**Density of states near the Fermi level of NbMoB4 (P6/mmm) as a function of thickness of a film with (11-20) faces**

A series of PBE calculations with CP2K 2026.2 was used to identify the thickness of a film with (11-20) faces at which the density of states near the Fermi level of NbMoB4 (P6/mmm) comes to 0.42 states/eV per atom, within 0.01 states/eV per atom. All structures used here were relaxed beforehand with PBEsol. Calculations are available only at the following settings: 4.6, 6.2, 7.7 and 9.2 Å.

We began at 6.2 Å, which yields 0.25 states/eV per atom.

The value falls short of the target. To establish the direction of change, a second calculation was performed at 9.2 Å, yielding 0.45 states/eV per atom.

Since the target falls between the values obtained at 6.2 Å and 9.2 Å, we chose 7.7 Å, which lies between them. This yields 0.42 states/eV per atom.

The result is within the tolerance, so no further runs were required.

The table below summarizes all runs described above, in chronological order.

| thickness (Å) | DOS within 0.2 eV of the Fermi level (states/eV per atom) |
|---|---|
| 6.2 | 0.25 |
| 9.2 | 0.45 |
| 7.7 | 0.42 |